The aim was to find the pressure that brings the band gap of YAgO2 (P6_3/mmc) to 2.98 eV, within a tolerance of 0.01 eV, on the basis of MGGAC calculations carried out in VASP. Structural relaxation preceded these calculations and was done with r2SCAN. Runs can be carried out only at 0, 4, 8, 12 and 16 GPa, with no intermediate settings.

The first run, at 0 GPa, gives 2.86 eV. With the first run placed at one end of the range of settings and its result too low, all remaining candidates lie on a single side. Among them, 4 GPa comes next, and it gives 2.93 eV.

From a straight line through the last two points, the target should lie at roughly 6.9 GPa. The run at 8 GPa, the nearest setting available, yields 2.99 eV. With this result inside the tolerance, the search stops, having taken three runs in total.